The aim is to find which of 9 crystals of four elements has a minimum direct gap of 0.896 eV, to within 0.080 eV. The minimum direct gap is calculated for one candidate at a time with PBEsol+U in VASP 6.6.1. Previously calculated values of the mean nearest-neighbour distance are as follows for each candidate.

| candidate | mean nearest-neighbour distance (Å) |
|---|---|
| AlCuAsCl (R3m) | 2.3257 |
| Sr2TiSnO6 (P4/mmm) | 2.1412 |
| Ba2TiSnO6 (P4/mmm) | 2.1831 |
| Cu2ZnSnSe4 (I-4) | 2.4202 |
| NaTi2BiO6 (R3) | 2.0246 |
| TiSnPb2O6 (P4/mmm) | 2.1446 |
| BaHfAl2O6 (R32) | 1.9871 |
| Cd3SnSe2S2 (P3m1) | 2.6016 |
| Zn4CdSe4S (Imm2) | 2.4042 |

Among crystals of four elements, a larger mean nearest-neighbour distance has mostly gone with a smaller minimum direct gap in earlier results. The search uses this to pick the next candidate.

Starting with NaTi2BiO6, the result is 2.839 eV.

The result exceeds the target, so a crystal with a larger mean nearest-neighbour distance is needed. Zn4CdSe4S, with 2.4042 Å, gives 1.446 eV.

A straight line through the last two results puts the target at a mean nearest-neighbour distance of about 2.5541 Å. Of the candidates left, Cd3SnSe2S2 comes nearest (2.6016 Å), and it gives 0.856 eV.

This crystal is therefore the one that was looked for, and no further candidates need checking.